Using GPAW with PBE, candidates from 11 crystals that contain aluminium are calculated one by one until one has a band gap of 2.390 eV within 0.100 eV. Before the calculations, each structure was relaxed with rev-vdW-DF2. Already known for every candidate is its mean atomic mass, given here.

| candidate | structure | mean atomic mass (u) |
|---|---|---|
| AlB3N4 | Pmm2 | 14 |
| AlBiSb2Te5 | P3m1 | 124 |
| AlBN2 | P-62m | 16 |
| AlBN2 | Pmma | 16 |
| AlAuH4 | Cmmm | 38 |
| AlBN2 | P-3m1 | 16 |
| Al2Ge2O5 | P-3m1 | 31 |
| AlB3P4 | Pmm2 | 23 |
| Al2B2PN3 | Pmm2 | 19 |
| InAlN2 | Pmma | 42 |
| YAl3B2N6 | Cm | 23 |

Guiding the choice is a trend from earlier results for crystals that contain aluminium: those with a higher mean atomic mass mostly have a smaller band gap. For YAl3B2N6, the first candidate, the band gap is 0.994 eV. Below target, so the search moves to a lower mean atomic mass: AlB3N4 at 14 u gives 2.638 eV. Too high. Turning to a higher mean atomic mass, the next candidate is Al2B2PN3 (19 u), which gives 0.000 eV. Too low. Turning to a lower mean atomic mass, the next candidate is AlBN2 (P-62m) (16 u), which gives 2.464 eV. This crystal is the one sought, matching 2.390 eV. The search ends after four runs.